At which biaxial strain in the (001) plane does the mean nearest-neighbour distance of Zr2HfN3 (P2/m) reach 2.2649 Å, within 0.0010 Å? We answer this with SevenNet-0 calculations in SevenNet. Runs can be performed at -1.5, -0.75, 0, +0.75 and +1.5 %, but not at any intermediate setting.

A first run at 0 % gives 2.2737 Å. Given that stretching a crystal usually moves its atoms apart, we step from a result that is too high to −0.75 %. There we find 2.2688 Å. Fitting a straight line to the last two runs gives about −1.35 %. Running at −1.5 %, the nearest setting, yields 2.2642 Å. This is within the tolerance, so the search ends here after three runs.